# Screening of crystals of space group Cm by minimum direct gap

This section describes a search among 10 crystals of space group Cm for a minimum direct gap of 0.851 eV, with a tolerance of 0.100 eV. Calculations are performed with LDA in GPAW 26.7.0, one candidate at a time. Prior to these calculations, all structures were relaxed with r2SCAN.

The candidates are listed below together with their mean atomic mass, which is known beforehand.

```
candidate,mean atomic mass (u)
HfCu2HgSeS3,85.17
Al3In2As4P,64.12
Al2SiGeO7,24.24
YScGa4N6,41.40
Ge4Sn3Te6Se,106.52
YScAl4N6,27.15
Zn5Te4Se,91.63
ScAl3N4,22.74
YScB4N6,21.76
Zn3CdO4,46.57
```

For crystals of space group Cm, it is known from earlier results that a higher mean atomic mass is mostly accompanied by a smaller minimum direct gap. This trend is used to select the next candidate.

The calculation of HfCu2HgSeS3 is carried out first and gives 0.652 eV. This result is below the target, so a crystal with a lower mean atomic mass is taken next: Al3In2As4P, whose mean atomic mass is 64.12 u. It gives 0.843 eV. The search ends here, since this crystal reaches the target of 0.851 eV within the tolerance after two runs.